# Searching crystals of three elements for a chosen elastic constant C12

We want to find, among 12 crystals of three elements, a crystal whose elastic constant C12 is 21.1 GPa, allowing 2.0 GPa. The elastic constant C12 is calculated for one candidate after another with PBEsol+D3 in SIESTA 5.4.2.

The table below gives the volume per atom of the candidates, as found in earlier calculations.

```
candidate,volume per atom (Å³)
SiSnC2 (R3m),13.143
AlGa2As3 (P3m1),22.744
ZnSnSe2 (R3m),25.885
LiZnAs (half-Heusler),16.464
P2Te2Se (R-3m),23.541
CdZnS2 (P3m1),21.707
KPbF3 (cubic perovskite),21.203
In2HgS4 (I-4),24.215
ZnGeBr6 (R3),26.586
Ga2TeSe (P-6m2),27.108
Li4NF (I4_1/a),9.546
SrMgSe2 (R-3m),24.456
```

In earlier results for crystals of three elements, the volume per atom and the elastic constant C12 mostly move in opposite directions: a larger volume per atom tends to come with a lower elastic constant C12. This informs which candidate we take.

1. First we calculate In2HgS4 and obtain 32.5 GPa.
2. We are above the target, so we move to a larger volume per atom and take Ga2TeSe (27.108 Å³). The result is 22.5 GPa.

The search is complete after two runs, since this crystal meets the requirement.